This section determines the share of Ga replaced by In for which GaAlN2 (P3m1) has a density of 5.278 g/cm³, with a tolerance of 0.040 g/cm³. The calculations were done with the unnamed code at the r2SCAN level. Calculations are available only at the following settings: 0, 33.3, 66.7 and 100 %.

The first run, at 0 %, gives 4.752 g/cm³.

Because the first run was made at an end setting and gave a value below the target, the search can continue on one side only. The next run uses 33.3 % and gives 5.039 g/cm³.

A straight line through the last two runs reaches the target at about 61 %. The nearest available setting is 66.7 %, which gives 5.267 g/cm³.

The result is within the tolerance, so no further runs are needed. Total: three runs.